For Si2GeO6 (C222), the minimum direct gap should come to 4.574 eV, within 0.001 eV. Calculations with rev-vdW-DF2 in VASP determine the pressure needed. Before these calculations, the crystal structures had been relaxed with PBEsol. Calculations are available only at the following settings: 0, 3, 6 and 9 GPa.

Starting at 0 GPa, the run gives 4.410 eV. The opening run took the outermost setting and fell short of the target. This leaves a single direction open. Moving to 3 GPa gives 4.512 eV. The linear estimate from the last two runs is about 4.8 GPa. We take 6 GPa, the nearest setting available, and obtain 4.571 eV. The direction was right, the step too small. A run at 9 GPa, further on, gives 4.574 eV. This lies within the tolerance of the target, so the search ends after four runs.